The question is which share of Cd replaced by Mg brings the lattice parameter c of CdHgS2 (R3m) to 20.09 Å, within 0.02 Å. Calculations with PBEsol in the unnamed plane-wave code answer it. The available settings are 0, 33.3, 66.7 and 100 %. No others can be run.

At 0 %, the first result is 20.22 Å. The first setting lay at the edge of the range. The resulting value was too high. The search could only continue in one direction. It continued with 66.7 %. The value there is 19.93 Å. A straight line through the last two runs reaches the target near 30 %. The nearest available setting is 33.3 %. It gives 20.09 Å. This matches the target within the tolerance. The search ends here.